# Search over strain along [100] under uniaxial stress for a specified volume per atom of CdHgS2 (Cm)

This memo sets out a search for the strain along [100] under uniaxial stress giving CdHgS2 (Cm) a volume per atom of 25.196 Å³ within 0.006 Å³, using PBEsol calculations in VASP. The settings that can be calculated are -1, -0.5, 0, +0.5 and +1 %. Values in between cannot be run.

Starting at 0 %, the value obtained is 25.166 Å³. Because stretching a crystal usually gives it more volume, a value that is too low points towards +1 %. That setting is run next and yields 25.229 Å³. The last two runs, joined by a straight line, point to about +0.48 %. The run at +0.5 %, the nearest available, gives 25.198 Å³. The target is met at +0.5 %, with 25.198 Å³. The search took three runs.